Calculations with LDA in GPAW 26.7.0 were used to establish the biaxial strain in the (001) plane at which Cd3HgTe2Se2 (Pmm2) attained a mean nearest-neighbour distance of 2.6606 Å, with a tolerance of 0.0007 Å. The grid of settings comprised -3, -2, -1 and 0 % only.

A first calculation was made at −3 % and gave 2.6561 Å.

The result was too low. It is known that stretching a crystal usually moves its atoms apart. The search therefore moved to −2 %, and this run gave 2.6610 Å.

The value was within the tolerance, and the search was complete after two runs.